The search concerned 12 crystals of four elements. A net spin moment per atom of 1.1 μB, with a tolerance of 0.1 μB, was to be found, and the candidates were calculated one at a time at the PBE level with FLEUR MaX-R8.1.

Values of density of states near the Fermi level from earlier calculations are collected below for all candidates.

```
candidate           DOS within 0.2 eV of the Fermi level (states/eV per atom)
Sr2MnReBi4 (I-4m2)                                                        0.6
Zr2CrCN2 (P-3m1)                                                          0.3
FeCoNiPb (F-43m)                                                          1.3
Sr2MnRePb4 (I-4m2)                                                        0.8
Zr2HfVN4 (Pmm2)                                                           0.4
LiGd2ZnIn2 (P-6m2)                                                        0.7
HfRuPb2O6 (C2/m)                                                          0.3
MnNi4PdPt2 (Pmm2)                                                         1.3
MnZnNiSn (P4mm)                                                           0.6
NbCrW3N5 (P3m1)                                                           0.6
Mn3Al3IrSn (P-6m2)                                                        0.7
MnGaPtRu (F-43m)                                                          0.6
```

Among crystals of four elements, a higher density of states near the Fermi level has mostly been found together with a larger net spin moment per atom in earlier results. The choice of the next candidate is guided by this.

The search was started with Sr2MnRePb4. Its net spin moment per atom was found to be 0.4 μB. The value falls short of the target. Accordingly, FeCoNiPb, whose density of states near the Fermi level is higher at 1.3 states/eV per atom, was calculated next and yielded 1.1 μB. This crystal is therefore the one that was sought, and the search is ended.